For MgZnTl2H6 (Fm-3m), runs with PBEsol in GPAW 26.7.0 search for the biaxial strain in the (110) plane that brings the density to 6.972 g/cm³, within 0.010 g/cm³. Runs are possible only at 0, +0.8, +1.6 and +2.4 %.

At 0 %, the first run gives 7.057 g/cm³. Next is +1.6 %, chosen because stretching a crystal usually lowers its density and the value so far is too high. It gives 6.897 g/cm³.

Drawing a straight line through the last two points puts the target near +0.85 %, so +0.8 % comes next and gives 6.977 g/cm³. The target of 6.972 g/cm³ is met within the tolerance, and the search is complete after three runs.

For reference, every run from the steps above is collected here, in order.

```
strain (%),density (g/cm³)
0,7.057
1.6,6.897
0.8,6.977
```